A chosen band gap for Ta2O5 (Cmmm), reached by varying the shear strain between [100] and [010]

The aim is to find the shear strain between [100] and [010] at which Ta2O5 (Cmmm) has a band gap of 2.122 eV, to within 0.007 eV. The runs use PBEsol in VASP. Calculations can be done at 0, +1.8, +3.6 and +5.4 % and at no other setting.

We start at 0 % and get 2.103 eV. Too low on the first run, at the edge of the range. Only one direction is left to search. With +3.6 %, the result is 2.173 eV.

The last two runs, joined by a straight line, point to about +1.0 %. So the next run is at +1.8 %, the nearest setting available, and it gives 2.120 eV. Good enough. The search is finished.

For reference, the full set of runs in the order they were done:

| strain (%) | band gap (eV) |
|---|---|
| 0 | 2.103 |
| 3.6 | 2.173 |
| 1.8 | 2.120 |